Which strain along [0001] under uniaxial stress brings the transverse strain of SiGe (P3m1) to -0.19 %? We accept anything within 0.04 %. To find out, we run Tersoff in LAMMPS 22 Jul 2025. The catch is that runs exist for -2, -1, +1 and +2 % and for nothing in between.

The first run is at -1 %. It gives 0.19 %.

Right now we are too high. From physics, a crystal that is stretched in one direction usually shrinks across it. So the next run should use +1 %. That run gives -0.18 %.

This is close enough to -0.19 %. We are done, after two runs.